For VAl3 (I4/mmm), we look for the pressure that brings the density to 3.958 g/cm³, allowing a tolerance of 0.020 g/cm³. Each run is an r2SCAN calculation in VASP. Calculations can be run only at the settings 0, 3, 6 and 12 GPa.

We begin at 0 GPa, which gives 3.798 g/cm³. The result is too low. Physics helps with the next choice here: pressure raises the density. Following this, we move to 3 GPa, which gives 3.881 g/cm³. By a linear estimate through the last two runs, the target lies near 5.8 GPa. The run at 6 GPa, the nearest available setting, gives 3.959 g/cm³. With this, the target of 3.958 g/cm³ is met within the tolerance, and we stop.